We want the share of In replaced by Ga at which ScIn3O6 (R3) has a formation energy of -2.04 eV/atom, within 0.01 eV/atom. To find it, runs are made with SevenNet-l3i5 in SevenNet. The choice of settings is limited to 0, 33.3, 66.7 and 100 %, and no further values can be calculated.

At 33.3 %, the starting point, the result is -2.09 eV/atom.

The result falls short of the target, but it does not tell us which way to go. A second run at 0 % gives -2.04 eV/atom. This is within the tolerance of the target, and the search is complete.